### Setting the film height of PtSnS4 (single layer) by biaxial strain in its plane

Objective: find the biaxial strain in its plane at which the film height of PtSnS4 (single layer) reaches 2.780 Å, within 0.005 Å. Method: PBE calculations in GPAW 26.7.0. Calculations can be carried out for -1, 0, +1 and +2 % only, and at no other setting.

The search starts at -1 %, which gives 2.842 Å. First run at an extreme setting: value too high. Remaining settings are all on one side. Next run: 0 %, result 2.811 Å. From a straight line through the two latest results, the target falls at roughly +1.0 %. The closest available setting is +1 %. It yields 2.779 Å. This satisfies the tolerance, so no further runs are needed. Total: three runs.